## Finding a wanted transverse speed of sound among crystals of space group R3m

I sought, among 10 crystals of space group R3m, a crystal with a transverse speed of sound of 3.4 km/s within 0.1 km/s. The transverse speed of sound was computed with PBE+D3(BJ) in CP2K 2026.2, one candidate at a time.

From earlier calculations, the volume per atom of each candidate is already known. I list these values in the following table.

```
candidate,volume per atom (Å³)
Ga2In2Bi3As,33.088
AlBSbAs,20.933
AlBSbN,14.492
ZnGeN2,11.838
GaInSb2,32.350
Cd2AsCl,29.484
AlGaIn2Sb4,32.313
Al4AsP3,20.899
GaBSbAs,20.613
InBSbAs,23.268
```

Among crystals of space group R3m, a larger volume per atom has mostly gone together with a lower transverse speed of sound in earlier results, and I let this guide my choice.

1. The search starts with ZnGeN2. Its transverse speed of sound is 3.6 km/s.
2. As the value is too high, I went on to AlBSbN, whose volume per atom of 14.492 Å³ is larger. The calculation gives 3.5 km/s.

With 3.5 km/s, AlBSbN lies within the tolerance of the target, and the search ends after two runs.